### Finding the biaxial strain in the (100) plane that gives WMoTe2S2 (Cm) the wanted band gap

So here's the problem: for WMoTe2S2 (Cm), what biaxial strain in the (100) plane gives a band gap of 1.10 eV, to within 0.02 eV? We'll work it out with r2SCAN+D3(BJ) calculations in GPAW. Runs exist for -0.75, 0, +0.75 and +1.5 %. Those are the only settings we can pick from.

At 0 %, the first calculation comes out at 1.00 eV.

We're below the target, and from one run we can't see which way to go. The next run, at −0.75 %, gives 1.10 eV. This result is within the tolerance, which ends the search.